At what biaxial strain in the (0001) plane does AlGaO3 (R3m) reach a mean nearest-neighbour distance of 1.897 Å, to within 0.002 Å? Calculations with PBE+D4 in CP2K 2026.2 answer this. We can run calculations at -2, -1, 0, +1 and +2 % and at no other settings.

A first calculation at +2 % yields 1.925 Å. The current value is too high. It is known that stretching a crystal usually moves its atoms apart, so 0 % is the sensible next step. The run at 0 % gives 1.908 Å. Drawing a straight line through the last two results puts the target at roughly −1.3 %. We therefore run at −1 %, the closest setting available, and get 1.897 Å. That is within the tolerance, and the search is complete.